This search goes through 11 crystals of space group P-1 that contain oxygen to find one whose Young's modulus is 167 GPa, within 7 GPa. Candidates are run one at a time with PET-OMat-S in UPET. Earlier calculations give the mean nearest-neighbour distance of each candidate, listed in the table below.

| candidate | mean nearest-neighbour distance (Å) |
|---|---|
| LiMn2CuO4 | 1.85 |
| CaV4CuO12 | 1.78 |
| Ta2NiO6 | 1.86 |
| Y4Ti2MnCuO12 | 2.03 |
| Li2CuMo2O8 | 1.86 |
| Ir2WMoO8 | 2.01 |
| CrCoPt2O4 | 1.96 |
| WMoO6 | 1.81 |
| NaTaH3O | 1.95 |
| NaVH3O | 1.86 |
| HfTi2VO8 | 1.97 |

For crystals of space group P-1 that contain oxygen, earlier results suggest that the Young's modulus is mostly higher when the mean nearest-neighbour distance is larger. The choice of candidates follows this trend. First up is WMoO6, with a result of 88 GPa. Since the value is too low, we pick Li2CuMo2O8, whose mean nearest-neighbour distance is larger at 1.86 Å. The calculation gives 104 GPa. That is too low, so the next candidate has a larger mean nearest-neighbour distance: NaTaH3O, with 1.95 Å. It gives 68 GPa. The result for NaTaH3O moved away from the target, against the rule of thumb, so the mean nearest-neighbour distance is not all that counts. The search goes on. Since the value is too low, we pick Y4Ti2MnCuO12, whose mean nearest-neighbour distance is larger at 2.03 Å. The calculation gives 170 GPa. This crystal therefore meets the target of 167 GPa, and the search is complete after four runs.